Crystals that contain tin: finding a match for a target bulk modulus

We're looking among 15 crystals that contain tin for one with a bulk modulus of 265.69 GPa, to within 6.00 GPa. We work through them one by one, using rigid-ion Morse in LAMMPS 22 Jul 2025.

From earlier calculations we already know the volume per atom for every candidate. The table lists them.

| candidate | volume per atom (Å³) |
|---|---|
| Sc2Sn2O7 (Fd-3m) | 12.2 |
| Zr4Ti3SnO16 (Pmm2) | 11.9 |
| Ba4TiSnO8 (C2/m) | 15.8 |
| SnSiO4 (P6_3mc) | 22.5 |
| SrCaSn2O6 (P4/mmm) | 13.2 |
| SiGe2SnO8 (C2/m) | 9.7 |
| SrAl2SnO6 (P4/mmm) | 10.4 |
| Ti2Sn3O10 (Cmmm) | 11.3 |
| ZrSi2SnO8 (I-4m2) | 10.8 |
| Ba2SrZr2SnO9 (P3m1) | 14.4 |
| Ba3Ti2SnO9 (P-3m1) | 13.2 |
| SiGeSn2O8 (P2_1) | 10.4 |
| GeSn3O8 (Cmmm) | 11.3 |
| BaCaSn2O6 (Amm2) | 13.5 |
| Ti2GeSnO8 (P3) | 23.4 |

Earlier results for crystals that contain tin show that those with a larger volume per atom mostly have a lower bulk modulus. We can use that to guide the choice. We begin with Ba2SrZr2SnO9 and get a bulk modulus of 169.99 GPa. This is too low. A crystal with a smaller volume per atom is next. This is SiGe2SnO8, with a volume per atom of 9.7 Å³. It gives 266.67 GPa. This one meets the target of 265.69 GPa within the tolerance, which makes it the crystal we were after.